Search over thickness of a film with (001) faces for a set electron affinity in SiO2 (rutile)

Question: which thickness of a film with (001) faces brings the electron affinity of SiO2 (rutile) to 4.192 eV, within 0.040 eV? Method: HSE06 in Quantum ESPRESSO 7.5. r2SCAN was used for the preceding structure relaxation. Runs are available only at 4, 6.7, 9.4 and 12.1 Å.

The search starts at 12.1 Å. The result there is 3.358 eV. The first run sat at the edge of the available settings. It came out too low. Settings on only one side are left to try. The run with 6.7 Å gives 3.667 eV. The last change moved the value the right way. Going further, to 4 Å, gives 4.183 eV. This is within the tolerance of the target. The search ends.

Runs, in the order performed:

| thickness (Å) | electron affinity (eV) |
|---|---|
| 12.1 | 3.358 |
| 6.7 | 3.667 |
| 4 | 4.183 |